In this exercise, we search 8 crystals of space group P-43m for one with a minimum optical phonon frequency of 66.6 cm⁻¹, to within 3.0 cm⁻¹. Each candidate is calculated separately with LDA in VASP 6.6.1.

The table below lists the mean nearest-neighbour distance for each candidate, taken from earlier calculations.

```
candidate,mean nearest-neighbour distance (Å)
Cd4Te3Se,2.69
AlB3P4,2.04
GaIn3P4,2.42
TiSi3Ge4,2.41
Na2Zn3Te4,2.73
Nb4GeC3,2.13
Hg4Te3Se,2.71
Na2Cd3Te4,2.86
```

Among crystals of space group P-43m, earlier results show the minimum optical phonon frequency mostly falling as the mean nearest-neighbour distance rises: a larger mean nearest-neighbour distance usually means a lower minimum optical phonon frequency. This guides the search. Our first run is for Na2Zn3Te4, which gives 51.0 cm⁻¹. The value is too low, so we choose Cd4Te3Se, which has a smaller mean nearest-neighbour distance of 2.69 Å. The calculation gives 35.0 cm⁻¹. The result for Cd4Te3Se is further off, although the rule of thumb said otherwise. This shows that the mean nearest-neighbour distance does not tell the whole story. We go on. We need a higher result, which points to a smaller mean nearest-neighbour distance. GaIn3P4, with 2.42 Å, gives 68.0 cm⁻¹. The result is within the tolerance, and this crystal is the one the search was after.